Question: at which pressure does Al3Ga2P5 (I-4m2) reach a mean nearest-neighbour distance of 2.3330 Å, to within 0.0030 Å? The answer comes from PBE calculations run in Quantum ESPRESSO 7.5. Runs exist for 0, 1.5, 3, 4.5 and 6 GPa and for no other settings.

At 0 GPa, the first result is 2.3833 Å.

So far the result is too high. We know that pressure usually brings the atoms closer together, so the search moves to 3 GPa. That run gives 2.3561 Å.

From the last two runs, a linear estimate gives roughly 5.5 GPa. The next run is at 6 GPa, the nearest available, and gives 2.3324 Å.

This is close enough to the target of 2.3330 Å, and the search ends after three runs.